The aim is to find the strain along [010] under uniaxial stress at which PtRu3 (Pmm2) has a mean nearest-neighbour distance of 2.672 Å, within 0.001 Å. Method: r2SCAN in VASP 6.6.1. Calculations can be done at -0.8, 0, +0.8 and +1.6 % and at no other setting.

The search starts at 0 %, with a result of 2.662 Å. +0.8 % comes next, because stretching a crystal usually moves its atoms apart and the value so far is too low. It gives 2.672 Å. That result is close enough to 2.672 Å. The search stops after two runs.